This entry documents a search among 8 crystals of space group F-43m for a net spin moment per atom of 0.248 μB (tolerance 0.030 μB), evaluating candidates individually with PBE in Quantum ESPRESSO. Structural relaxation was carried out separately, with PBEsol, before the properties were computed. Earlier calculations give the following values of density of states near the Fermi level for the candidates.

```
candidate	DOS within 0.2 eV of the Fermi level (states/eV per atom)
MnNiPtGe	0.582
ZnNiAuRh	1.031
CoNiCuRu	1.170
TiPt4Mo	0.982
MnNiAuGe	0.569
TiCo4W	1.570
MnNiRuGe	0.695
MnCoNiGe	0.901
```

In earlier results for crystals of space group F-43m, the net spin moment per atom was mostly smaller when the density of states near the Fermi level was higher. This tendency is used to select among the candidates.

The first candidate is ZnNiAuRh, with a net spin moment per atom of 0.169 μB. Too low, so the search moves to a lower density of states near the Fermi level. TiPt4Mo, with 0.982 states/eV per atom, gives 0.238 μB. The result is close enough to 0.248 μB, so this is the crystal that was looked for. The search took two runs.